The task is to find the biaxial strain in the (0001) plane that puts the maximum zone-centre phonon frequency without LO shift of GaSe (P6_3/mmc) at 298.8 cm⁻¹, with a tolerance of 0.9 cm⁻¹. We calculate with PBE+D3(BJ), using ABINIT. The available settings are -0.8, 0, +0.8 and +1.6 %. There are no runs at any other setting.

Starting point: 0 %, which gives 305.9 cm⁻¹. +1.6 % next, since the result is too high and a single run shows no direction. It gives 296.2 cm⁻¹. On a straight line through the last two results, the target sits at about +1.17 %. At +0.8 %, the nearest setting, we get 300.9 cm⁻¹. +0.8 % and +1.6 % are neighbouring settings, and the target of 298.8 cm⁻¹ lies between their results. Neither result is within the tolerance, so no setting qualifies. The closest is +0.8 %, at 300.9 cm⁻¹. A straight line between the two results reaches 298.8 cm⁻¹ at about +1.16 %.

All runs so far, in the sequence in which they were made, are collected below.

```
strain (%),"max. phonon at Γ, no LO shift (cm⁻¹)"
0,305.9
1.6,296.2
0.8,300.9
```